The task is to find the strain along [001] under uniaxial stress at which the mean nearest-neighbour distance of AlGaIn4N6 (Cm) reaches 2.0338 Å, within 0.0004 Å. Calculations with PBEsol in Quantum ESPRESSO answer it. The search is limited to -2, -1, 0, +1 and +2 %. Runs cannot be made at any other setting.

A first calculation at -1 % gives 2.0294 Å. The value so far is too low. It is known that stretching a crystal usually moves its atoms apart. The next setting is therefore +1 %. It gives 2.0338 Å. This lies within the tolerance. The search took two runs.